### Finding a crystal with a target density among crystals of space group P4/nmm that contain oxygen

The task is to find which of 11 crystals of space group P4/nmm that contain oxygen has a density of 5.6 g/cm³, within 0.2 g/cm³. The density is calculated for one candidate at a time with PBE in the unnamed code. The following table gives the known mean atomic mass of each candidate.

\begin{tabular}{lr}
\hline
candidate & mean atomic mass (u) \\
\hline
In2Te2O & 100 \\
CO & 14 \\
SrO & 52 \\
BeCdO2 & 38 \\
Sn2PbO3 & 82 \\
GeSn2O3 & 60 \\
MgZn4O & 50 \\
TaBiO & 135 \\
SrTaO2 & 75 \\
MnSiO & 33 \\
WO3 & 58 \\
\hline
\end{tabular}

To choose the next candidate, the workflow relies on earlier results for crystals of space group P4/nmm that contain oxygen: in these, a higher mean atomic mass mostly comes with a higher density.

We start with SrO, which gives 4.8 g/cm³.

That is too low, so the next candidate has a higher mean atomic mass: GeSn2O3, with 60 u. It gives 5.6 g/cm³.

That settles it after two runs: this crystal is the one we were looking for.